**Which pressure gives SiGe (P-6m2) the wanted mean nearest-neighbour distance**

Target: a mean nearest-neighbour distance of 2.3859 Å, within 0.0009 Å, for SiGe (P-6m2). Setting varied: pressure. Method: Tersoff in LAMMPS. The accessible settings are limited to 0, 0.5, 1, 1.5 and 2 GPa.

The search starts at 2 GPa, which gives 2.3728 Å. So far the result is too low. Because pressure usually brings the atoms closer together, the search moves to 1.5 GPa. The result there is 2.3770 Å. The linear estimate from the last two runs is about 0.44 GPa. The closest setting available is 0.5 GPa, which gives 2.3856 Å. This is within the tolerance, so the search ends.